We want the strain along [110] under uniaxial stress at which NbP (I4_1md) has a transverse strain of -0.17 %. A deviation of up to 0.04 % is acceptable. The calculations use PBEsol in VASP 6.6.1. Runs are available only at -1.6, -0.8, +0.8 and +1.6 %.

At -0.8 %, the first run yields 0.22 %. So far the value is too high. We know that a crystal that is stretched in one direction usually shrinks across it. The search therefore moves to +1.6 %. The result is -0.33 %. The last two runs define a straight line. That line hits the target at roughly +0.90 %. The run at +0.8 %, the nearest setting, gives -0.17 %. This meets the target within the tolerance. The search took three runs.